Locating a required mean nearest-neighbour distance among crystals of space group Amm2 that contain mercury

Among 10 crystals of space group Amm2 that contain mercury, one is sought whose mean nearest-neighbour distance lies within 0.0300 Å of 2.9751 Å. Each candidate is calculated in turn with PBEsol in the unnamed plane-wave code. The mean atomic mass of each candidate is already known and is listed below.

| candidate | mean atomic mass (u) |
|---|---|
| Y3Hf3CoHg2 | 140 |
| Be7HgTe2Se6 | 62 |
| Y3Mg3Ag2Hg | 84 |
| Mg7HgTe2Se6 | 69 |
| Zn7HgTe2Se6 | 87 |
| Cd7HgTe2Se6 | 107 |
| MgHgH3F | 41 |
| Cs2HgGeCl6 | 75 |
| ScZrAg5Hg | 110 |
| ScZrAgHg5 | 156 |

Within crystals of space group Amm2 that contain mercury, the mean atomic mass and the mean nearest-neighbour distance have so far tended to rise together, those with a higher mean atomic mass mostly having a larger mean nearest-neighbour distance. This informs the selection.

Candidate 1: Be7HgTe2Se6. Result: 2.2667 Å.

The result falls short of the target. The next candidate therefore has a higher mean atomic mass: Y3Hf3CoHg2 (140 u), which gives 2.8131 Å.

Below target. Next: ScZrAgHg5, higher mean atomic mass (156 u). Result: 2.9551 Å.

This crystal meets the target of 2.9751 Å, which concludes the search after three runs.